Among 11 crystals that contain gallium, the search looks for one whose Young's modulus comes to 139.33 GPa, give or take 5.00 GPa, calculating candidates one by one with SevenNet-l3i5 in SevenNet 0.13.0. Each candidate's mean nearest-neighbour distance has been calculated before, and those values are collected below.

```
candidate   structure  mean nearest-neighbour distance (Å)
GaB2As3          P3m1                                 2.13
Ga7Sb2As5         R3m                                 2.51
ScAlGaN3           Cm                                 1.94
Ga2Pd3Sn2          Cm                                 2.63
AlGa2InSb4         Cm                                 2.71
AlGa4InAs6       P3m1                                 2.51
Al3GaAg4O8       R-3m                                 1.99
Mn3GaCo3Pb       P4mm                                 2.49
MgGa3Ni4         R-3m                                 2.50
GaCuS2           P3m1                                 2.26
GaInAsN           R3m                                 2.16
```

In earlier calculations on crystals that contain gallium, a larger mean nearest-neighbour distance has mostly been accompanied by a lower Young's modulus, which gives the search a sensible direction. To start with, GaCuS2 is calculated and gives 68.21 GPa. The value lies below the target. A smaller mean nearest-neighbour distance is needed, and ScAlGaN3, with 1.94 Å, gives 180.21 GPa. Drawing a straight line through the two latest results suggests a mean nearest-neighbour distance of roughly 2.06 Å. The nearest remaining candidate is GaB2As3, at 2.13 Å, which yields 104.78 GPa. A straight line through the last two results puts the target at a mean nearest-neighbour distance of about 2.04 Å. Of the crystals left, Al3GaAg4O8 comes closest with 1.99 Å, and it gives 137.41 GPa. This is within the tolerance of the target value, so this crystal is the answer.